For ZnSiO3 (Ibam), which biaxial strain in the (100) plane brings the band gap to 6.305 eV? We accept a result within 0.010 eV. Calculations are done with PBE0@PBE, using GPAW 26.7.0. Before these calculations, the structures had been relaxed with PBEsol. The setting is limited to a fixed set. It can take -2, -1, 0, +1 and +2 %, and nothing in between.

Starting at 0 % gives 6.227 eV. That is below the target. A single run cannot tell the direction, so we also try +1 %. It gives 6.178 eV.

The linear estimate from the last two runs is about -1.6 %. We take -2 %, the closest available setting. The result is 6.384 eV. A straight line through the last two runs reaches the target at about -0.8 %. The nearest available setting is -1 %. It gives 6.310 eV. The result lies within the tolerance, so the search is over.

For reference, the full list of runs follows. They are in the order they were done.

```
strain (%)  band gap (eV)
0                   6.227
1                   6.178
-2                  6.384
-1                  6.310
```